We want the thickness of a hydrogen-capped film with (11-20) faces at which Si2GeSn (R3m) has an ionisation energy of 4.93 eV, within 0.03 eV. To find it, runs are made with HSE06 in the unnamed code. The crystal structures had been relaxed beforehand with another method, r2SCAN. A run may be requested at 4.1, 6.2, 8.3 and 10.3 Å, but not at any other setting.

We begin at 10.3 Å, which gives 4.84 eV. With the first run already at an end of the range and its value too low, there was just one direction left to go. Moving that way to 6.2 Å gave 5.09 eV. One result at 6.2 Å and another at 10.3 Å lie on either side of the target, so we take 8.3 Å, which lies between them. The result is 4.92 eV. The result falls within the tolerance, so no further runs are needed. In all, three runs were made.